**Screening of films with (100) faces that contain nitrogen for a given ionisation energy**

This report covers a search among 11 films with (100) faces that contain nitrogen for an ionisation energy of 4.78 eV within 0.10 eV. Each candidate is calculated separately with PBEsol in the unnamed plane-wave code.

Earlier calculations give the following values of mean nearest-neighbour distance for the candidates.

```
candidate,crystal structure,film,mean nearest-neighbour distance (Å)
Al2GaInN4(100),I-4,11.4 Å,1.88
ZnAlNO(100),Pca2_1,5.5 Å,1.79
YAl2N3(100),P2_1/m,11.1 Å,1.95
Sc4AlN5(100),I4/m,13.9 Å,2.09
AlB2PN2(100),Imm2,5.1 Å,1.55
NaScZn4N4(100),P2/m,11.5 Å,2.04
MgGeN2(100),Pna2_1,13.8 Å,1.88
GaAlN2(100),P-4m2,11.0 Å,1.88
Sc2GaN3(100),Cmc2_1,16.1 Å,2.00
SiGeN2O(100),P2_1,4.8 Å,1.66
Ga5AsP3N(100),Imm2,7.5 Å,2.22
```

In earlier results for films with (100) faces that contain nitrogen, mean nearest-neighbour distances and ionisation energies mostly moved in opposite directions: a larger mean nearest-neighbour distance, a lower ionisation energy. This trend guides the selection here.

The search begins with AlB2PN2(100), for which the result is 5.24 eV. The value exceeds the target. Next is SiGeN2O(100), which has a larger mean nearest-neighbour distance (1.66 Å). Result: 6.93 eV. The value for SiGeN2O(100) went the wrong way, which shows that mean nearest-neighbour distance is not all that counts. The search proceeds. Since the result is above target, Sc2GaN3(100) is chosen for its larger mean nearest-neighbour distance of 2.00 Å. It gives 2.95 eV. Since the result is below target, Al2GaInN4(100) is chosen for its smaller mean nearest-neighbour distance of 1.88 Å. It gives 4.78 eV. The value agrees with 4.78 eV within tolerance, which identifies this crystal as the one being searched for.